Candidate search for a given density among crystals of space group R-3c

Search among 12 crystals of space group R-3c for a density of 5.876 g/cm³, within 0.300 g/cm³. Method: r2SCAN+rVV10 in VASP, one candidate per run.

For each candidate the mean atomic mass is known in advance:

| candidate | mean atomic mass (u) |
|---|---|
| IrTe6Cl3 | 106.4 |
| B2S3 | 23.6 |
| TaAgO3 | 67.4 |
| Y2O3 | 45.2 |
| IrTe6I3 | 133.9 |
| Sc2O3 | 27.6 |
| IrTe6Br3 | 119.8 |
| LaGaO3 | 51.3 |
| CaCO3 | 20.0 |
| YAlO3 | 32.8 |
| Cu5Mo | 68.9 |
| B2Te3 | 80.9 |

Guide for the choice: in earlier results on crystals of space group R-3c, those with a higher mean atomic mass mostly had a higher density.

The search begins with B2Te3, which gives 4.912 g/cm³. That is too low. Next comes a crystal with a higher mean atomic mass: IrTe6Cl3, at 106.4 u. It gives 6.053 g/cm³. This crystal matches the target of 5.876 g/cm³. The search ends after two runs.